The question now is which of 10 crystals of space group P4/mmm that contain iridium has a maximum zone-centre phonon frequency without LO shift of 360.2 cm⁻¹, to within 6.0 cm⁻¹. I calculate the maximum zone-centre phonon frequency without LO shift with MACE-MPA-0 in MACE 0.3.16, one candidate at a time. I start from the volume per atom of the candidates, which is known from earlier calculations:

| candidate | volume per atom (Å³) |
|---|---|
| PtIr | 14.912 |
| Ti4Cu3Ir | 14.633 |
| Ti4Au3Ir | 16.699 |
| NbCo2Ir | 13.221 |
| AlCu2Ir | 13.002 |
| Al2CuIr | 13.382 |
| Ti4Pd3Ir | 15.608 |
| IrRuSi2 | 12.887 |
| Ti4Ag3Ir | 16.916 |
| CoIrSi4 | 14.200 |

Earlier results tell me that, for crystals of space group P4/mmm that contain iridium, the maximum zone-centre phonon frequency without LO shift mostly goes down when the volume per atom goes up. This guides which candidate I try next.

For Ti4Cu3Ir, the first candidate, I find 250.8 cm⁻¹. That is too low, so I turn to a crystal with a smaller volume per atom: IrRuSi2, at 12.887 Å³. It gives 395.8 cm⁻¹. A straight line through the last two results puts the target at a volume per atom of about 13.316 Å³. Of the crystals left, Al2CuIr comes nearest, at 13.382 Å³, and it gives 358.4 cm⁻¹. This is close enough to the target of 360.2 cm⁻¹, so I stop here with this crystal after three runs.